The aim was to find the strain along [0001] under uniaxial stress that brings the volume per atom of Pb3SeS2 (P-3m1) to 28.097 Å³, within a tolerance of 0.010 Å³, on the basis of PBE calculations carried out in CP2K. Runs can be carried out only at -0.75, 0, +0.75 and +1.5 %, with no intermediate settings.

The search starts at 0 % with a result of 28.023 Å³. With the current value too low, the choice of the next setting follows from the fact that stretching a crystal usually gives it more volume. Accordingly, +0.75 % is calculated next and yields 28.099 Å³. The value is within the tolerance, which ends the search.